Tuning the mean nearest-neighbour distance of ZnSnO2 (Pmm2) by pressure

The aim was to find the pressure at which ZnSnO2 (Pmm2) attained a mean nearest-neighbour distance of 2.0315 Å within 0.0008 Å. Calculations were performed with PET-MAD-S 1.6+D3(BJ) in UPET. Only the settings 0, 2, 4 and 6 GPa were available for the calculations.

The search began at 0 GPa, which gave 2.0442 Å. It is known that pressure usually brings the atoms closer together. As the current value was too high, 4 GPa was tried next and yielded 2.0320 Å. This value fell within the tolerance, so the search was concluded after two runs.